Finding the share of Sn replaced by Ti that gives SnO2 (Pa-3) a chosen density

At which share of Sn replaced by Ti does the density of SnO2 (Pa-3) reach 4.5 g/cm³, within 0.1 g/cm³? Calculations with PBE in Quantum ESPRESSO answer this. Runs can be made at 0, 25, 50, 75 and 100 % only.

The first run is made at 50 %. The result is 6.0 g/cm³. The value is too high. With only one run, the direction is unclear. A run at 75 % gives 5.3 g/cm³.

The last run came closer without reaching the target. The search continues to 100 %. This yields 4.5 g/cm³. The value is within the tolerance of the target, so the search stopped.